Among 11 crystals with the cubic Laves structure, we look for a density of states near the Fermi level of 0.453 states/eV per atom, to within 0.030 states/eV per atom, running r2SCAN+SOC in the unnamed plane-wave code for one candidate after another.

Listed below is the mean nearest-neighbour distance for each candidate, taken from earlier calculations.

\begin{tabular}{lr}
\hline
candidate & mean nearest-neighbour distance (Å) \\
\hline
TaV2 & 2.65 \\
SrAl2 & 3.09 \\
BaAl2 & 3.18 \\
BaRh2 & 2.94 \\
YRh2 & 2.80 \\
YAl2 & 2.94 \\
HfV2 & 2.72 \\
SrIr2 & 2.88 \\
SrPd2 & 2.94 \\
LaRh2 & 2.86 \\
SrRh2 & 2.88 \\
\hline
\end{tabular}

Among crystals with the cubic Laves structure, earlier results show that a larger mean nearest-neighbour distance mostly goes with a lower density of states near the Fermi level, and the choice follows this. Starting with BaRh2 gives 1.126 states/eV per atom. Since the result exceeds the target, SrAl2 follows, with a larger mean nearest-neighbour distance of 3.09 Å, and yields 0.454 states/eV per atom. This is the crystal that was looked for. It meets 0.453 states/eV per atom, and the search needed two runs.